At which biaxial strain in its plane does the minimum direct gap of BiSbSe3 (single layer) come to 0.768 eV, within 0.010 eV? Calculations with PBE, run in GPAW 26.7.0 with local orbitals, are used to find out. Results can only be obtained for 0, +1, +2 and +3 %.

The initial calculation, at +3 %, returns 0.684 eV. With the first result too low at an end of the range, only one side of the settings was left to try. Setting +1 % came next and yielded 0.840 eV.

A straight line through the last two runs reaches the target at about +1.9 %. The nearest available setting is +2 %, which gives 0.763 eV. That is close enough to the target of 0.768 eV, and the search stops after three runs.